We look for a crystal among 9 crystals of the WC type with a density of 11.52 g/cm³, to within 0.40 g/cm³. Each candidate is calculated separately, using r2SCAN in VASP. We already have the mean atomic mass for all candidates, as listed here.

| candidate | mean atomic mass (u) |
|---|---|
| LaC | 75.46 |
| SiSe | 53.53 |
| ZrC | 51.62 |
| PtSe | 137.03 |
| TiAl | 37.42 |
| WC | 97.93 |
| NaLa | 80.95 |
| AgAu | 152.42 |
| AgRh | 105.39 |

For crystals of the WC type, earlier results suggest that the density is mostly higher when the mean atomic mass is higher. The choice of candidates follows this trend.

The first candidate is NaLa, and its density comes out as 3.68 g/cm³.

Since the value is too low, we pick PtSe, whose mean atomic mass is higher at 137.03 u. The calculation gives 12.10 g/cm³.

Since the value is too high, we pick AgRh, whose mean atomic mass is lower at 105.39 u. The calculation gives 11.34 g/cm³.

That settles it after three runs: this crystal is the one we were looking for.